At which biaxial strain in the (0001) plane does the volume per atom of ZrTaNb2N4 (P3m1) come to 11.306 Å³, within 0.030 Å³? Calculations with SevenNet-l3i5 in SevenNet are used to answer this. No runs can be made at settings other than -2.4, -1.2, 0, +1.2 and +2.4 %.

The initial run is at 0 %. It gives 11.154 Å³. The last result is too low. Given that stretching a crystal usually gives it more volume, the search moves to +2.4 %. This setting yields 11.435 Å³. From a straight line through the two latest points, the target lies at about +1.3 %. At +1.2 %, the nearest setting, the result is 11.299 Å³. This meets the target within the tolerance. The search ends after three runs.